## The transverse speed of sound of crystals of two elements: a search for a set value

Which of 14 crystals of two elements has a transverse speed of sound of 1.3 km/s, within 0.1 km/s? We calculate the transverse speed of sound for one candidate at a time, with PET-OMAD-S in UPET.

Below is the volume per atom of each candidate, as found in earlier calculations.

\begin{tabular}{lr}
\hline
candidate & volume per atom (Å³) \\
\hline
Ni3Ge (Cu3Au type) & 10.93 \\
CaF2 (Pnma) & 12.19 \\
CuSe (rock salt) & 16.03 \\
PdIr3 (Cu3Au type) & 14.12 \\
In4Au (Ccce) & 24.09 \\
MgSe (rock salt) & 20.20 \\
NiSe2 (Pa-3) & 16.51 \\
Al3Ag (Cmmm) & 16.28 \\
CaI2 (Pnnm) & 39.66 \\
SrSn (Cmcm) & 33.53 \\
NbMo (P2\_1/m) & 16.32 \\
SiGe11 (P3m1) & 22.49 \\
TaN (I4\_1md) & 10.66 \\
CdAu (Pmma) & 18.16 \\
\hline
\end{tabular}

We choose the next candidate with a rule from earlier results. For crystals of two elements, the transverse speed of sound is mostly lower when the volume per atom is larger.

1. The search begins with CuSe, which gives 1.8 km/s.
2. This is too high. So we pick a crystal with a larger volume per atom: MgSe, with 20.20 Å³. It gives 3.2 km/s.
3. This goes against our guide. The result for MgSe is further from the target. Clearly the volume per atom does not decide everything. The search goes on. Since the result is too high, the next candidate has a larger volume per atom. It is SrSn, whose volume per atom is 33.53 Å³. The calculation gives 2.0 km/s.
4. The result is too high. A crystal with a larger volume per atom should help. We choose CaI2, at 39.66 Å³, and get 1.3 km/s.

With this crystal the search is complete.